## How to set the strain along [1-100] under uniaxial stress so that Ga2SeS (P6_3mc) reaches a chosen uniaxial stress

We want the strain along [1-100] under uniaxial stress at which Ga2SeS (P6_3mc) has a uniaxial stress of -1.1 GPa, give or take 0.2 GPa. The runs below use PBEsol+D3 in GPAW 26.7.0. For this one, runs can be done at -2, -1, +1 and +2 % and nowhere in between.

A first calculation at -2 % comes out at -2.0 GPa. At this point the result is too low. The physics helps here: more stretching needs more tensile stress. So +1 % is the sensible next step, and it returns 0.9 GPa.

Drawing a straight line through the last two points puts the target near -1.1 %. The closest setting I can use is -1 %, and it gives -1.0 GPa. The result is within the tolerance around the target, which ends the search after three runs.